The question addressed by these MACE-MPA-0 calculations in MACE is at which thickness of a film with (0001) faces the mean nearest-neighbour distance of GaRu3 (P6_3/mmc) equals 2.642 Å, within a tolerance of 0.001 Å. Only the settings 4.3, 6.5, 8.6 and 10.8 Å were available for the runs.

The first run, at 6.5 Å, gives 2.636 Å. The result falls short of the target, and one run is not enough to tell which way to go. At 10.8 Å, the second run yields 2.645 Å. The target lies between the results at 6.5 Å and 10.8 Å, so the next run is at 8.6 Å, between the two. It gives 2.643 Å. The value is close enough to the target, and the search ends after three runs.